# Target lattice parameter c for Hf3Nb2WN6 (Cmmm): search over pressure

At which pressure does the lattice parameter c of Hf3Nb2WN6 (Cmmm) reach 4.429 Å, within 0.005 Å? We answer this with PET-MAD-S 1.6 calculations in UPET. The available runs cover 0, 5, 10 and 20 GPa and no other settings.

The search begins at 0 GPa, which gives 4.456 Å. The value so far is too high. Since pressure usually shortens the lattice parameters, the next run moves to 10 GPa. It gives 4.401 Å. A straight line through the last two runs reaches the target at about 4.9 GPa. The nearest available setting is 5 GPa, which gives 4.427 Å. This is within the tolerance, so the search stops here.